What we want is the thickness of a film with (001) faces at which TaSi2 (I4/mmm) has a density of states near the Fermi level of 0.78 states/eV per atom, give or take 0.02 states/eV per atom. To find it, we run RPBE calculations in VASP 6.6.1. Here the choice is fixed in advance: a run is possible at 4.1, 8.2, 12.2 and 16.3 Å and at no other setting.

The first run, at 8.2 Å, gives 0.39 states/eV per atom. The result is too low. To find out which way to go, we need a second point, taken at 12.2 Å, and it comes out at 0.33 states/eV per atom. Wrong direction. The next run is on the other side, at 4.1 Å, which gives 0.77 states/eV per atom. Close enough to 0.78 states/eV per atom, and the search ends after three runs.